# Finding one of the crystals of space group Cmc2_1 with the wanted volume per atom

We set out to find which of 14 crystals of space group Cmc2_1 has a volume per atom of 16.27 Å³, within 0.40 Å³, calculating the volume per atom with PBE+U in VASP 6.6.1 for one candidate at a time. The table below gives the mean atomic mass of each candidate, which was known before the search began.

```
candidate   mean atomic mass (u)
SrCo4BiO7                     50
Mn3Ag2SnO8                    45
CaV2Pb2O7                     56
La3MnO6                       57
Li2Mn3GeO8                    27
Cr3Ni2O8                      31
BaV2Bi2O9                     57
Rb2LiVO4                      37
Cs2VCuO4                      56
V2SnO5                        38
ScCrInO5                      36
Gd2TlP2                      116
BaTa2V2O9                     53
Y3CrO6                        41
```

Within crystals of space group Cmc2_1, earlier results show the mean atomic mass and the volume per atom rising together for the most part, with a higher mean atomic mass mostly meaning a larger volume per atom, and this informed the order of the search. For V2SnO5, the first candidate, the volume per atom turned out to be 11.40 Å³. The result was too low. We therefore chose a candidate with a higher mean atomic mass, La3MnO6 with 57 u, and obtained 16.21 Å³. This is the crystal that was sought, so the search ended here after two runs.